Question: what thickness of a film with (0001) faces gives ScCd3 (P6_3/mmc) a work function of 4.148 eV, within 0.007 eV? The runs below use rev-vdW-DF2 as implemented in VASP 6.6.1. The geometries come from an earlier relaxation with r2SCAN. Available settings: 4.8, 7.2, 9.6 and 12 Å. Calculations at other settings are not possible.

My first run is at 4.8 Å. It gives 4.234 eV. My first run used the setting at one end of the range, and its result came out too high. That leaves only settings on one side, so I ran 9.6 Å next, which gives 4.146 eV. The value is close enough to 4.148 eV, so I end the search after two runs.